Finding the biaxial strain in the (0001) plane that gives WMo2 (CdI2 type) the wanted density

At which biaxial strain in the (0001) plane does the density of WMo2 (CdI2 type) reach 12.726 g/cm³, within 0.030 g/cm³? To answer this, we ran PET-OMat-S calculations in UPET. Runs exist for 0, +1.2, +2.4 and +3.6 % and for no other settings.

At 0 %, the first result is 13.066 g/cm³.

So far the result is too high. We know that stretching a crystal usually lowers its density, so the search moves to +2.4 %. That run gives 12.705 g/cm³.

It is within the tolerance, so the search is done after two runs.

By interpolation between runs, the setting for exactly 12.726 g/cm³ is about +2.26 %.